Among 13 crystals of space group P31m, we look for one with a density of 6.4 g/cm³, to within 0.1 g/cm³. Candidates are calculated one after another with PBE in GPAW.

The table below lists the mean atomic mass of every candidate, known beforehand.

| candidate | mean atomic mass (u) |
|---|---|
| Zn3Hg3TeSe3S2 | 102.21 |
| Na2TeO | 47.39 |
| SiGe6Sn5 | 88.12 |
| Mg6Te2SeS3 | 48.02 |
| Ca2Mg2CdCuS6 | 41.42 |
| PdSiGe | 69.05 |
| Na2SeO | 35.24 |
| Al3Ga2InSb6 | 88.81 |
| K6SO5 | 28.89 |
| Al3In3Sb2AsP3 | 69.73 |
| Mg3Cd3Te2SeS3 | 70.04 |
| Si3Ge2PbC6 | 42.40 |
| Si5SnC6 | 27.60 |

Among crystals of space group P31m, a higher mean atomic mass mostly goes with a higher density, as earlier results show. The search uses this to pick candidates. The first candidate is Al3In3Sb2AsP3, with a density of 4.3 g/cm³. Below the target: the next choice is Zn3Hg3TeSe3S2, with a higher mean atomic mass of 102.21 u, giving 6.4 g/cm³. The match is within the tolerance, so the search over crystals is complete.